We sought which of 8 crystals that contain sulfur has a volume per atom of 22.7 Å³, within 0.8 Å³, calculating the volume per atom one candidate at a time with PBE in VASP 6.6.1. For every candidate, the mean atomic mass was available beforehand and is given below.

```
candidate  structure  mean atomic mass (u)
Y3Ge6S         Fm-3m                  73.5
GaS2          P4/mmm                  44.6
Zr3SeS2         Cmmm                  69.5
Cs2S3         Cmc2_1                  72.4
Cs3HS          Pm-3m                  86.4
Ti2Te2S        P-3m1                  76.6
MgCd2SO2        Pmmm                  52.2
Be6S            P4mm                  12.3
```

Among crystals that contain sulfur, a higher mean atomic mass has mostly gone with a larger volume per atom in earlier results, and the choice of candidates is guided by this. For the first candidate, MgCd2SO2, the calculation gives 16.5 Å³. The value lies below the target, and the next candidate, Zr3SeS2, has a higher mean atomic mass of 69.5 u. It yields 22.7 Å³. The search therefore ends with this crystal, which is the one that was sought.